I looked for a crystal with a minimum direct gap of 1.45 eV, within 0.20 eV, among 15 crystals of four elements, working through them one at a time with rev-vdW-DF2 in CP2K 2026.2. The following table gives the mean nearest-neighbour distance of all the candidates, as found in earlier calculations.

```json
[
  {"candidate": "Ge4SnTe4Se", "structure": "R3m", "mean nearest-neighbour distance (Å)": 2.885},
  {"candidate": "Zn2Cd2Te3Se", "structure": "R3m", "mean nearest-neighbour distance (Å)": 2.658},
  {"candidate": "K2Pb2SbP", "structure": "P3m1", "mean nearest-neighbour distance (Å)": 3.064},
  {"candidate": "YAl2InN4", "structure": "P-42m", "mean nearest-neighbour distance (Å)": 2.009},
  {"candidate": "In2Sb2Te3Se3", "structure": "Cm", "mean nearest-neighbour distance (Å)": 2.846},
  {"candidate": "LiGaSeS", "structure": "I2_12_12_1", "mean nearest-neighbour distance (Å)": 2.381},
  {"candidate": "HfTiPb2O6", "structure": "I4mm", "mean nearest-neighbour distance (Å)": 2.093},
  {"candidate": "Li5PS4Cl2", "structure": "Amm2", "mean nearest-neighbour distance (Å)": 2.234},
  {"candidate": "Sr2TaGaO6", "structure": "Fm-3m", "mean nearest-neighbour distance (Å)": 2.142},
  {"candidate": "SrCuTeF", "structure": "P4/nmm", "mean nearest-neighbour distance (Å)": 2.605},
  {"candidate": "Ag2PbBiI", "structure": "P3m1", "mean nearest-neighbour distance (Å)": 2.989},
  {"candidate": "Ag2PbSbI", "structure": "P3m1", "mean nearest-neighbour distance (Å)": 2.922},
  {"candidate": "ScAl4GaN6", "structure": "Cm", "mean nearest-neighbour distance (Å)": 1.918},
  {"candidate": "CaMgC2O6", "structure": "R-3", "mean nearest-neighbour distance (Å)": 1.492},
  {"candidate": "Al3InSbP3", "structure": "Pmm2", "mean nearest-neighbour distance (Å)": 2.463}
]
```

Earlier results for crystals of four elements show that those with a larger mean nearest-neighbour distance mostly have a smaller minimum direct gap, and I used this to guide the choice.

For CaMgC2O6, the first one I calculated, the result was 5.43 eV.

To bring the value down, the next candidate needed a larger mean nearest-neighbour distance, so I took SrCuTeF (2.605 Å), which gave 1.48 eV.

That matches 1.45 eV, so this crystal is the one the search was after.